The number of layers is sought at which Ge2SeS (P2_1/m) has an electron affinity of 3.886 eV (tolerance 0.006 eV). Runs are done with LDA in GPAW 26.7.0. The crystal structures were relaxed with rev-vdW-DF2 beforehand. The available settings are limited to 1, 2, 3 and 4 layers, and no runs are possible in between.

The first run, at 4 layers, gives 3.945 eV. Setting 2 layers was chosen next. The first run, at the end of the available range, had given a value above the target, which leaves only settings on one side. The run with 2 layers gives 3.889 eV. That meets the target of 3.886 eV within the set tolerance, so no further runs are needed.